The aim is to find, among 14 crystals of space group P2, one with a band gap of 4.46 eV (tolerance 0.10 eV). Each candidate is calculated in turn with PBE in CP2K 2026.2.

Each candidate's mean nearest-neighbour distance, from earlier calculations:

```
candidate     mean nearest-neighbour distance (Å)
HfTiTaNbN4                                  2.174
ZrTaNbSi6                                   2.609
LaYTaNbO8                                   1.994
HfTi2GeO8                                   1.946
Ta2SiGe2PbC2                                2.167
Ti2Al5Ag                                    2.778
ZrSiGeO6                                    1.711
TiSn3O8                                     2.011
HfSiGePbO8                                  1.904
WSiGeO6                                     1.692
ZrTaSi2Ge2                                  2.655
TaVAl2O8                                    1.859
ZrGePbO6                                    1.858
Ti3WSi5Ge3                                  2.570
```

Earlier results for crystals of space group P2 show that those with a larger mean nearest-neighbour distance mostly have a smaller band gap, which guides the choice.

We start with HfSiGePbO8, which gives 1.13 eV.

Since the value is too low, we pick ZrSiGeO6 with its smaller mean nearest-neighbour distance (1.711 Å) and obtain 4.50 eV.

That is within tolerance. This crystal is the one looked for, and the search ends.